To find a crystal among 9 crystals of space group P4/nmm that contain sulfur with a bulk modulus of 140 GPa to within 3 GPa, sequential PBEsol calculations were carried out in the unnamed plane-wave code.

The following table lists the candidates together with their mean nearest-neighbour distance, taken from earlier calculations.

| candidate | mean nearest-neighbour distance (Å) |
|---|---|
| SiSnS | 2.63 |
| ZrS | 2.59 |
| ZrSiS | 2.59 |
| ThSO | 2.57 |
| HfSiS | 2.58 |
| TaSN | 2.26 |
| ThSbS | 2.86 |
| In2SeS | 2.78 |
| TiS | 2.44 |

Earlier results for crystals of space group P4/nmm that contain sulfur showed that those with a larger mean nearest-neighbour distance mostly had a lower bulk modulus. This trend guided the choice of candidates.

The calculation for HfSiS, the first candidate, yielded 147 GPa.

As the result was too high, ZrS followed, with a larger mean nearest-neighbour distance of 2.59 Å. It gave 139 GPa.

The search among crystals ended here, as this candidate matched the target within the tolerance.